Screening crystals of space group I-4 by Debye temperature

I am looking for a crystal among 9 crystals of space group I-4 whose Debye temperature is 423 K, within 10 K. Each candidate is calculated in turn with GFN1-xTB in tblite.

Earlier calculations already give the volume per atom for every candidate. These values are collected in the following table.

```
candidate,volume per atom (Å³)
TiSi4GeN8,10.662
Al4GaAsP4,21.603
ZrSi4GeN8,11.216
Si4GePbN8,11.649
Si9Sn,22.701
Si5PbN8,11.348
HfSi4GeN8,11.306
In5SbP4,27.774
Ga4InAs4P,23.875
```

For crystals of space group I-4, earlier results suggest that a larger volume per atom mostly goes with a lower Debye temperature, and the choice of candidates follows this. First candidate: Si4GePbN8, with a Debye temperature of 571 K. That is too high, so the next candidate should have a larger volume per atom: Al4GaAsP4, with 21.603 Å³. It gives 423 K. This is the crystal that was looked for, so the search ends here.